## Lattice parameter c of ZrHfW2Mo2 (Imm2) as a function of pressure

Which pressure gives ZrHfW2Mo2 (Imm2) a lattice parameter c of 7.4985 Å, to within 0.0050 Å? Calculations with r2SCAN in VASP 6.6.1 are used to find out. Consider only 0, 3, 6 and 9 GPa, since runs at any other setting are not possible here.

Start with 0 GPa. The result is 7.5931 Å. With the value too high, the next setting is chosen on the side indicated by the fact that pressure usually shortens the lattice parameters. This is 3 GPa, and the result is 7.5589 Å. Drawing a straight line through the last two results puts the target near 8.3 GPa. The closest setting available is 9 GPa. It gives 7.4955 Å. The result is within the tolerance of the target value, so no further run is needed. The search took three runs.